**Solution: choosing the shear strain between [110] and [001] that gives AlP (zinc blende) its wanted minimum direct gap**

Problem: at which shear strain between [110] and [001] does the minimum direct gap of AlP (zinc blende) reach 2.957 eV, within 0.010 eV? Calculations with LDA in GPAW answer this. The crystal structures were relaxed beforehand with another method, r2SCAN. Only the following settings are available: 0, +1.5, +3 and +4.5 %.

The first run, at 0 %, gives 3.026 eV.

At the outermost setting the value was already too high. The remaining settings therefore all lie on one side, and +1.5 % comes next, giving 2.954 eV.

The search therefore ends here, after two runs, with a result close enough to 2.957 eV.

Exactly 2.957 eV would lie near +1.44 %, interpolated between the runs.